Here the target is a volume per atom of 21.855 Å³ for Cu2Ag3Cl5 (C2/m), within 0.070 Å³, and the quantity we vary is the share of Ag replaced by Li. Calculations are done with PBE in SIESTA 5.4.2. Keep in mind that calculations are available only at 0, 33.3, 66.7 and 100 %, so the answer has to be one of these settings.

We start at 66.7 % and obtain 21.652 Å³.

The value is below the target. With only one point we cannot yet tell the direction, so we try 33.3 %, which gives 21.831 Å³. This meets the target of 21.855 Å³ within the tolerance, so no further runs are needed.